## Search among crystals that contain mercury for a target density

This search looks among 8 crystals that contain mercury for a density of 6.396 g/cm³, within 0.100 g/cm³, calculating one candidate at a time with PBE in VASP 6.6.1. The table lists the mean atomic mass of each candidate, which is already known.

```
candidate    structure  mean atomic mass (u)
Hg3Bi2           Pn-3m                 203.9
Eu2AlHg        Heusler                 132.9
HgGeO3             R32                  64.2
ZnHgPt2F12         P-1                  55.3
ScHg2SbO6        Fm-3m                  66.4
MnCuHg2         P4/mmm                 129.9
Hg2Sn2TeSe3       Pmmm                 125.4
NaAlHg2As2        Ibam                 100.2
```

For crystals that contain mercury, earlier results indicate that the density is mostly higher where the mean atomic mass is higher, which informs the choice of candidate.

Eu2AlHg is the first candidate. Its density is 7.773 g/cm³.

Too high. Next comes NaAlHg2As2, whose mean atomic mass is lower at 100.2 u, and it gives 6.479 g/cm³.

That value lies within the tolerance, and the search among crystals ends here after two runs.